Among 12 crystals that contain tellurium, we are looking for one with a minimum direct gap of 0.631 eV, within 0.030 eV. We compute the minimum direct gap for one crystal after another, using rVV10 in VASP. We start from what earlier calculations tell us about the mean nearest-neighbour distance of each candidate:

| candidate | mean nearest-neighbour distance (Å) |
|---|---|
| Pb4TeSeS2 (Pm) | 2.934 |
| Sn4TeSeS2 (Pm) | 2.740 |
| MoTe2 (R3m) | 2.770 |
| GeBi2Te4 (R-3m) | 3.096 |
| MoTe2 (P6_3/mmc) | 2.770 |
| Ge4TeSeS2 (Pm) | 2.560 |
| TeH5C5N3 (P-1) | 1.219 |
| MoTeSe (P-6m2) | 2.676 |
| As2TeH4C (P2_1/c) | 1.628 |
| SnBiSbTe4 (R3m) | 3.150 |
| W3MoTe8 (P-6m2) | 2.773 |
| WTeSe (P-3m1) | 2.652 |

Earlier results for crystals that contain tellurium show that those with a larger mean nearest-neighbour distance mostly have a smaller minimum direct gap, and we use this to guide the choice. We start with W3MoTe8, and its minimum direct gap comes out as 0.793 eV. The result exceeds the target. The next choice, GeBi2Te4, has a larger mean nearest-neighbour distance of 3.096 Å and gives 0.492 eV. A straight line through the last two results puts the target at a mean nearest-neighbour distance of about 2.947 Å. Of the crystals left, Pb4TeSeS2 comes closest with 2.934 Å, and it gives 0.611 eV. That settles it: this is the crystal we were looking for, found after three runs.